# Search over biaxial strain in the (0001) plane for a specified volume per atom of Si5PbC6 (P3m1)

The aim is to find the biaxial strain in the (0001) plane that brings the volume per atom of Si5PbC6 (P3m1) to 11.4 Å³, within a tolerance of 0.1 Å³. The calculations are carried out with PET-OMat-S in UPET. The accessible settings are limited to -3.6, -2.4, -1.2 and 0 %, and the answer is therefore confined to these values.

Starting at -2.4 %, the calculation yielded 11.2 Å³.

The present result is too low, and because stretching a crystal usually gives it more volume, the appropriate side of the range is clear. The next run, at -1.2 %, returned 11.4 Å³.

The target is thus met within the tolerance, and the search concludes.